The question is at which biaxial strain in the (0001) plane the minimum direct gap of SiP2O7 (P6_3/m) reaches 7.99 eV, within 0.02 eV. Calculations with HSE06@PBE in GPAW answer it. The geometries come from a prior relaxation with PBEsol. Calculations can be performed at -1.5, 0, +1.5 and +3 % and at no other setting.

The first setting is 0 %. It yields 8.13 eV. This value is too high. One run does not show which way to go. A second run is therefore made at +1.5 %. It gives 8.00 eV. This lies within the tolerance. The search ends after two runs.